### Adjusting thickness of a film with (110) faces to reach a target mean nearest-neighbour distance in AlIr (CsCl type)

For AlIr (CsCl type), we look for the thickness of a film with (110) faces that gives a mean nearest-neighbour distance of 2.537 Å within 0.001 Å. The mean nearest-neighbour distance is calculated with PBEsol, using Quantum ESPRESSO. Only the following settings can be used in a run: 6.3, 8.5, 10.6 and 12.7 Å.

The first setting tried is 10.6 Å, which gives 2.539 Å. Too high. A single run does not say which way to change the setting, so the next run is at 6.3 Å. It gives 2.552 Å. Since the result moved the wrong way, we change direction and run at 12.7 Å. The result is 2.536 Å. This lies within the tolerance around the target, and the search is complete after three runs.